Which of 8 crystals that contain nitrogen has an electronic permittivity of 4.566 within 0.200 is determined by PBEsol calculations in Quantum ESPRESSO, one candidate at a time. The calculations use structures relaxed with PBE. Each candidate's band gap, as obtained in earlier calculations, is given in the table.

```
candidate    structure  band gap (eV)
ScInN2            P3m1           1.34
Sc2InN3          P-3m1           0.99
BN         zinc blende           4.28
Y2InN3           P-3m1           1.27
ScAlN2           P-4m2           2.07
ScInN2            Pmmn           1.62
AlN           P6_3/mmc           3.19
H4NF            P6_3mc           6.08
```

The choice is guided by earlier results for crystals that contain nitrogen: where the band gap is larger, the electronic permittivity is mostly lower.

Y2InN3 comes first and gives 9.269. This is too high, so a crystal with a larger band gap is next: BN, at 4.28 eV. It gives 4.637. The result meets the target of 4.566 within tolerance, and the search ends with this crystal after two runs.